For SnO2 (Fd-3m), the thickness of a film with (001) faces is varied until the electron affinity comes within 0.006 eV of 5.611 eV, with each setting calculated in CP2K at the LDA level. Calculations can be performed only at 4.5, 6.7, 9 and 11.2 Å.

The initial setting is 9 Å, for which the calculation gives 5.594 eV. Because a single run gives no indication of how the setting should be changed to raise the value, a second run is performed at 6.7 Å. The result is 5.555 eV. To reverse the last change, which led away from the target, the next run is placed at 11.2 Å. The result is 5.610 eV. With this result inside the tolerance, the search is complete after three runs.